Among 13 crystals that contain indium, we look for a volume per atom of 19.21 Å³, within 0.70 Å³. One candidate at a time, optB88-vdW calculations in VASP give the volume per atom.

The following table gives the mean atomic mass, known in advance, for each candidate.

```
candidate     structure  mean atomic mass (u)
In3CoNi2           Cmmm                    87
In3SbP2            Imm2                    88
In2AsP            P-4m2                    84
ZnInAsSe            R3m                    84
AlInAs2             R3m                    73
LuTa2InO8            P2                    65
ScInHgC2          P-4m2                    77
ScInN2             R-3m                    47
InCuTe2           I-42d                   108
InSb        zinc blende                   118
GaInAsP            Pmm2                    73
InAuBrCl           Amm2                   107
Al2InSb2As         P3m1                    81
```

Among crystals that contain indium, a higher mean atomic mass mostly goes with a larger volume per atom, according to earlier results. This guides which candidate we try.

For InCuTe2, the first candidate, we get 31.14 Å³. Since the value is too high, we try ScInHgC2, which has a lower mean atomic mass (77 u). It gives 18.28 Å³. From the last two points, a straight line gave about 79 u for the mean atomic mass at the target. Al2InSb2As, with 81 u, was nearest among those left and gave 29.70 Å³. No untried candidate lies in the range the search now points to. The results and the search rule call for a mean atomic mass between 77 u and 81 u. The closest we get is 18.28 Å³, for ScInHgC2, so the search ends without a match.